Which of 12 crystals of space group R3m has a band gap of 1.27 eV, to within 0.08 eV? We calculate the band gap for one candidate at a time, using PBE in FLEUR MaX-R8.1. A separate method, PBEsol, was used to relax the crystal structures before these calculations were run.

The table below lists the mean atomic mass of each candidate, which is already known.

\begin{tabular}{lr}
\hline
candidate & mean atomic mass (u) \\
\hline
CoNi2Ru & 69.3 \\
HfTa2WC4 & 96.5 \\
Ta2Co9Mo & 82.4 \\
AuBiSeO & 125.2 \\
K3Li3AsP & 30.5 \\
Mg2Zn3Se2S3 & 49.9 \\
ScTlSeS & 90.1 \\
LiSbSeO & 55.9 \\
Mg4Zn3O7 & 29.0 \\
SiPbC2 & 64.8 \\
BePbSeS & 81.8 \\
GaInP2 & 61.6 \\
\hline
\end{tabular}

Earlier results for crystals of space group R3m show that those with a higher mean atomic mass mostly have a smaller band gap. We use this to guide our choice.

Our first calculation is for BePbSeS, and it gives 0.85 eV.

The result is below the target, so the next candidate should have a lower mean atomic mass. We choose CoNi2Ru, with 69.3 u, and get 0.00 eV.

For CoNi2Ru, the result moved away from the target, not towards it. The mean atomic mass clearly does not tell the whole story, so the search goes on. We are below the target, so we go to Mg4Zn3O7, whose mean atomic mass is lower at 29.0 u. This gives 2.41 eV.

The last two results define a straight line that reaches the target at a mean atomic mass of about 48.1 u. Mg2Zn3Se2S3, with 49.9 u, is the closest of the remaining crystals, and it gives 1.95 eV.

Since the value is too high, we look for a higher mean atomic mass. SiPbC2 has 64.8 u, and its result is 0.63 eV.

Using a linear estimate from the last two results, the target should lie at a mean atomic mass of about 57.6 u. The nearest candidate left is LiSbSeO, at 55.9 u, which gives 1.32 eV.

That falls within the tolerance, so the search among the crystals is complete.